I need the biaxial strain in the (001) plane at which Al3SbAs2 (Imm2) has a minimum direct gap of 1.314 eV, with a tolerance of 0.008 eV. To find it I ran r2SCAN+D3(BJ) calculations in VASP at several settings. Only the following settings can be run: -2, -1, 0, +1 and +2 %.

Starting point: 0 %, with a result of 1.336 eV. That is too high, and one run does not tell me which direction to go, so I tried -1 % next. It gives 1.296 eV. I found no setting that works. -1 % and 0 % are adjacent settings whose results bracket 1.314 eV, yet both miss it by more than the tolerance. The nearer one is -1 %, at 1.296 eV. Linear interpolation puts the target at roughly -0.6 %.